Which biaxial strain in the (100) plane gives AlGa3Sb2As2 (Pmm2) the right volume per atom

At which biaxial strain in the (100) plane does AlGa3Sb2As2 (Pmm2) reach a volume per atom of 26.852 Å³, within 0.060 Å³? We answer that by running PBEsol calculations in GPAW 26.7.0. We can only run it at 0, +1, +2 and +3 %, so those are the settings to pick from.

At 0 %, the result is 25.753 Å³. We know that stretching a crystal usually gives it more volume. With the current value too low, the sensible next step is +2 %, and that gives 26.497 Å³. If you draw a straight line through the last two points, it reaches the target near +3.0 %. So we go to +3 %, the closest available, and get 26.872 Å³. This is close enough to 26.852 Å³, within the tolerance, so the search is done after three runs.